### Finding the right biaxial strain in the (0001) plane for a chosen density in ZrHf2Te2Se4 (P3m1)

We look for the biaxial strain in the (0001) plane that gives ZrHf2Te2Se4 (P3m1) a density of 7.212 g/cm³, within 0.020 g/cm³. Each run is a rev-vdW-DF2 calculation in VASP 6.6.1. Runs were possible at a fixed set of settings only. These were -1, 0, +1 and +2 %.

At 0 %, the calculation gives 7.110 g/cm³.
The current value is too low. Here the physics helps, since stretching a crystal usually lowers its density. The next setting is therefore −1 %. It gives 7.224 g/cm³.
This is close enough to the target of 7.212 g/cm³. The search stops after two runs.